This section searches 12 crystals of space group Imm2 for a minimum direct gap of 2.170 eV, with a tolerance of 0.080 eV. We compute the minimum direct gap of one candidate after another with PBE in VASP.

Earlier calculations give the formation energy of each candidate, as the following table lists.

| candidate | formation energy (eV/atom) |
|---|---|
| Ga3In2AsP4 | -0.31 |
| AlGaBP3 | -0.28 |
| LaScAl2O6 | -3.22 |
| KNa2AuO2 | -0.82 |
| Mg4CdSe4S | -1.14 |
| YAlGaN3 | -0.81 |
| Zn6CdO7 | -1.36 |
| BaSrTi2O6 | -3.12 |
| Na2LiAg2F5 | -2.01 |
| Al4GaAs5 | -0.46 |
| Ge3Sn3N8 | 0.22 |
| Zn3Cd2TeSe4 | -0.61 |

The choice of the next candidate follows a trend seen in earlier results for crystals of space group Imm2: a higher formation energy mostly comes with a smaller minimum direct gap.

1. A first calculation, for Na2LiAg2F5, returns 1.369 eV.
2. We are below the target and move to BaSrTi2O6, whose formation energy of -3.12 eV/atom is lower. This gives 2.168 eV.

The crystal therefore satisfies the condition, and the search stops here.